## Finding the biaxial strain in the (100) plane that gives Si4SnC5 (I-4m2) the wanted strain normal to the plane

Which biaxial strain in the (100) plane gives Si4SnC5 (I-4m2) a strain normal to the plane of 0.464 %, within 0.050 %? Calculations with PET-MAD-S 1.6 in UPET will tell us. The runs available to us cover -1.5, -0.75, +0.75 and +1.5 %, and nothing in between.

At +0.75 %, the first calculation comes out at -0.267 %.

So far the result is too low. We know that a crystal that is stretched in a plane usually gets thinner across it. That points us to -0.75 %, which comes out at 0.228 %.

From a linear estimate based on the last two runs, the target should be near -1.47 %, so the next run is at -1.5 %, the nearest available, giving 0.498 %.

That is within the tolerance, so we stop.